### Screening crystals of three elements for a target elastic constant C12

Calculations with SevenNet-l3i5+D3(BJ) in SevenNet were made one candidate at a time to find which of 11 crystals of three elements had an elastic constant C12 of 26.16 GPa, with a tolerance of 4.00 GPa.

Previous calculations supplied the volume per atom of all candidates, which are set out in the following table.

| candidate | structure | volume per atom (Å³) |
|---|---|---|
| NbRhSi | half-Heusler | 16.61 |
| HfRhBi | half-Heusler | 21.49 |
| AlInP2 | I-42d | 22.79 |
| CdPb2I6 | P3m1 | 39.45 |
| Li6CdBr8 | Fm-3m | 21.61 |
| CdGeCl6 | R3 | 25.11 |
| Zr2Se3S | P3m1 | 24.01 |
| MgZnSe2 | R3m | 24.29 |
| NaBiSe2 | R-3m | 25.92 |
| LaScF6 | P-3m1 | 14.82 |
| Zn3In2Te6 | P3m1 | 30.79 |

In choosing among the candidates, use was made of earlier results for crystals of three elements: those with a larger volume per atom had mostly shown a lower elastic constant C12.

For Zr2Se3S, the first candidate, the elastic constant C12 was 30.67 GPa. The result exceeded the target, and a candidate with a larger volume per atom was chosen, MgZnSe2 at 24.29 Å³. This gave 42.12 GPa. Against expectation, the result for MgZnSe2 lay further from the target, showing that the volume per atom was not all that counted. Further candidates followed. Since the result was too high, the search moved to NaBiSe2, a crystal with a larger volume per atom of 25.92 Å³. Its value was 26.91 GPa. It was thus the crystal that had been looked for, with a result matching the target of 26.16 GPa.